Finding the biaxial strain in the (0001) plane for a target minimum direct gap in MgCl2 (R-3m)

Calculations with LDA (VWN) in FLEUR are used to find a suitable biaxial strain in the (0001) plane for MgCl2 (R-3m). The target is a minimum direct gap of 5.39 eV. The tolerance is 0.03 eV. Before these calculations, the structures had been relaxed with PBE+D3(BJ). Only the settings -1.2, 0, +1.2 and +2.4 % are available for runs.

Run one uses 0 %. It yields 5.20 eV. The first value falls short of the target. To find the direction, a second run is made at +2.4 %. Its result is 4.86 eV. A straight line through the last two runs reaches the target at about -1.3 %. The nearest available setting is -1.2 %. The run at -1.2 % gives 5.37 eV. This value lies within the tolerance. The search is complete after three runs.